One candidate at a time, the ionisation energy of 10 films with (11-20) faces is calculated with PBE in PySCF until one comes to 5.405 eV within 0.040 eV. The geometries used were relaxed with PBEsol in advance. The band gap of each candidate, from earlier calculations, is listed below.

| candidate | crystal structure | film | band gap (eV) |
|---|---|---|---|
| ZnCdHgSe3(11-20) | P3m1 | 6.3 Å | 1.34 |
| AlInP2(11-20) | R3m | 4.0 Å | 2.09 |
| CdHgS2(11-20) | R3m | 4.1 Å | 1.69 |
| Cs2BrCl(11-20) | R-3m | 10.0 Å | 3.98 |
| AlGaPN(11-20) | P3m1 | 5.3 Å | 1.08 |
| TaGe2Sb(11-20) | R3m | 3.7 Å | 0.50 |
| SnPbSe2(11-20) | R-3m | 4.3 Å | 1.22 |
| Cd2TeS(11-20) | – | 8 Å, Te at the surface | 2.02 |
| Cd2PCl(11-20) | P3m1 | 8.6 Å | 0.99 |
| In5As4P(11-20) | R3m | 4.3 Å | 1.60 |

The choice is guided by earlier results for films with (11-20) faces: where the band gap is larger, the ionisation energy is mostly higher too.

Starting with TaGe2Sb(11-20), the calculated ionisation energy is 4.786 eV. Below target. Next is Cd2TeS(11-20), whose band gap is larger, at 2.02 eV. It returns 5.575 eV. A linear estimate from the last two results places the target near a band gap of 1.69 eV. The closest remaining candidate is CdHgS2(11-20), at 1.69 eV, which gives 5.740 eV. The rule of thumb fails for CdHgS2(11-20), whose result lies further from the target. The band gap is not the only factor. The search goes on. As the value is above the target, Cd2PCl(11-20) is chosen next for its smaller band gap of 0.99 eV. It yields 5.312 eV. The straight line through the two latest results meets the target at a band gap near 1.14 eV. The next candidate, AlGaPN(11-20) (1.08 eV), returns 5.412 eV. Close enough to 5.405 eV, so this crystal is the one looked for.